The question: which of 13 crystals that contain scandium has a maximum zone-centre phonon frequency without LO shift of 355.04 cm⁻¹, within 20.00 cm⁻¹? The maximum zone-centre phonon frequency without LO shift is calculated with r2SCAN in the unnamed code, for one candidate at a time. The table shows the mean nearest-neighbour distance for every candidate, taken from earlier calculations.

| candidate | structure | mean nearest-neighbour distance (Å) |
|---|---|---|
| Y2Sc2Si3 | P-6m2 | 2.649 |
| ScPtSb | half-Heusler | 2.751 |
| Sc2InCuO4 | P-6m2 | 2.021 |
| ScAlN2 | R-3m | 2.114 |
| ScN | zinc blende | 2.110 |
| ScAl5N6 | P3m1 | 1.907 |
| Ba2ScTaO6 | P4/mmm | 2.170 |
| Sc4AlN5 | I4/mmm | 2.136 |
| MgScTlAg | F-43m | 2.990 |
| Sc3Tl | Cu3Au type | 3.198 |
| ScZrN2 | R-3m | 2.270 |
| La3ScN | Pm-3m | 2.805 |
| LuScAl2O6 | P-3m1 | 1.918 |

Earlier results for crystals that contain scandium show a pattern. Those with a larger mean nearest-neighbour distance mostly have a lower maximum zone-centre phonon frequency without LO shift. This guides our choice.

Start with ScPtSb. The calculated maximum zone-centre phonon frequency without LO shift is 227.62 cm⁻¹. Too low. The next candidate should have a smaller mean nearest-neighbour distance. We take Y2Sc2Si3 (2.649 Å), which gives 357.84 cm⁻¹. This is the crystal we were looking for.